Adjusting strain along [1-100] under uniaxial stress to reach a set volume per atom in WMoSe2S2 (P-6m2)

This search looked for the strain along [1-100] under uniaxial stress that brought the volume per atom of WMoSe2S2 (P-6m2) to 18.442 Å³, with a tolerance of 0.010 Å³, using PBE+D3(BJ) in VASP. The set of settings at which runs could be made was restricted to -1, -0.5, 0, +0.5 and +1 %.

Starting at 0 %, the calculated value was 18.506 Å³. At this point the result was too high. It is known that stretching a crystal usually gives it more volume. The search therefore moved to -1 %, which gave 18.384 Å³. From the last two runs, a linear estimate placed the target near -0.52 %. The nearest available setting, -0.5 %, gave 18.445 Å³. The tolerance was met at this point, and the search ended.